We want the biaxial strain in the (0001) plane that brings the density of TiAl2CoNi2 (P3m1) to 6.23 g/cm³, give or take 0.02 g/cm³. Calculations with PBEsol, run in CP2K, are used to find it. We can run at 0, +1, +2 and +3 % and at no other settings.

A first calculation at 0 % comes out at 6.38 g/cm³.

+2 % was chosen next because stretching a crystal usually lowers its density and the last value was too high. It comes out at 6.20 g/cm³.

The target lies between the results at 0 % and +2 %, so the next run is at +1 %, between the two. It gives 6.29 g/cm³.

Search ends without a match. The target of 6.23 g/cm³ falls between the results for +1 % and +2 %, adjacent settings, and both miss by more than the tolerance. Best available: +2 %, giving 6.20 g/cm³. Linear interpolation puts the target at roughly +1.7 %.

The runs above are tabulated here in the sequence they were done.

| strain (%) | density (g/cm³) |
|---|---|
| 0 | 6.38 |
| 2 | 6.20 |
| 1 | 6.29 |